The goal is an elastic constant C12 of 101 GPa, within 4 GPa. The candidates are 11 crystals that contain oxygen. We calculate them one after the other with SevenNet-l3i5, using SevenNet 0.13.0.

For each candidate, the volume per atom is known from earlier work. Here are the values.

| candidate | structure | volume per atom (Å³) |
|---|---|---|
| LiOsO3 | R-3c | 10.127 |
| NbAlPb2O6 | P4/mmm | 12.694 |
| SrZnO2 | R-3m | 19.491 |
| La2AsO2 | I4/mmm | 21.067 |
| ScInCdO4 | R3m | 14.230 |
| Rb2Zr2O5 | P4/mmm | 17.347 |
| Mn2Sb2O7 | Fd-3m | 11.730 |
| MnGa2O4 | spinel | 11.291 |
| ScTi2BiO6 | R3 | 11.917 |
| Ba2SrZr2Nb2O12 | R-3m | 14.936 |
| LuY2ScO6 | P-6m2 | 14.355 |

Among crystals that contain oxygen, the elastic constant C12 is mostly lower where the volume per atom is larger. This is known from earlier results. We choose candidates with it in mind.

First we calculate La2AsO2. Its elastic constant C12 is 59 GPa. The value is below the target. So the next crystal should have a smaller volume per atom. Ba2SrZr2Nb2O12 has 14.936 Å³, and it gives 97 GPa. This matches the target of 101 GPa. The search ends here.